Which of 13 sheets that contain selenium has an electron affinity of 3.564 eV, within 0.070 eV? To answer this, HSEsol calculations are run in VASP 6.6.1 on one candidate after another. All structures entering these calculations had previously been relaxed with PBE.

The following table collects the band gap of every candidate, taken from earlier calculations.

```json
[
  {"candidate": "BiSb3Te2Se2S2", "band gap (eV)": 1.3},
  {"candidate": "Sn4Te3Se", "band gap (eV)": 1.1},
  {"candidate": "As4SeS5", "band gap (eV)": 3.1},
  {"candidate": "BiSb3Te2Se4", "band gap (eV)": 1.2},
  {"candidate": "MnPtSe2S2", "band gap (eV)": 0.6},
  {"candidate": "Sc2Te2Se", "band gap (eV)": 1.4},
  {"candidate": "As2Se3", "band gap (eV)": 2.6},
  {"candidate": "HfSe2", "band gap (eV)": 1.3},
  {"candidate": "InCuSe2", "band gap (eV)": 2.1},
  {"candidate": "Al4Ga2Se3S3", "band gap (eV)": 2.8},
  {"candidate": "WMoTe2Se2", "band gap (eV)": 1.7},
  {"candidate": "GaInSeS", "band gap (eV)": 2.1},
  {"candidate": "Bi2Se2S", "band gap (eV)": 1.4}
]
```

For sheets that contain selenium, it is known from earlier results that the band gap and the electron affinity mostly move in opposite directions: those with a larger band gap tend to have a smaller electron affinity. This served as a guide in choosing. As a starting point, MnPtSe2S2 is calculated, giving an electron affinity of 5.439 eV. The value exceeds the target, and the search therefore moves to a larger band gap. For As2Se3, with a band gap of 2.6 eV, the result is 3.550 eV. This crystal is therefore the one that was sought, found after two runs.